### Finding a crystal with a chosen Debye temperature among crystals that contain yttrium

We search 13 crystals that contain yttrium for a Debye temperature of 762.7 K. The tolerance is 20.0 K. Candidates are calculated one at a time with PET-OMat-S in UPET 0.3.1.

Each candidate's mean atomic mass is known in advance, as follows:

| candidate | mean atomic mass (u) |
|---|---|
| YNbC2 (R-3m) | 51 |
| YScIn2N4 (C2) | 52 |
| YMg (CsCl type) | 57 |
| YAl3Ag2 (P6/mmm) | 64 |
| Y3Sc2Al2N7 (R3m) | 36 |
| YIn2N3 (P-3m1) | 60 |
| LiYTe2 (R-3m) | 88 |
| YSc2Al3N6 (C2/m) | 29 |
| YSc2InN4 (P1) | 44 |
| YRh3B (Pm-3m) | 82 |
| Y4InN5 (R-3m) | 54 |
| Lu2YCd3 (P-3m1) | 129 |
| Y4AlInN6 (P3m1) | 48 |

For crystals that contain yttrium, mean atomic mass and Debye temperature tend to move in opposite directions. A higher mean atomic mass mostly means a lower Debye temperature. This trend steers the search.

We start with YNbC2. The result is 644.2 K. Below the target, so we move to a lower mean atomic mass. Y3Sc2Al2N7 (36 u) yields 648.8 K. Too low. The next choice is YSc2Al3N6, whose mean atomic mass is lower, at 29 u. Its result is 755.9 K. That crystal meets the target of 762.7 K. The search ends after three runs.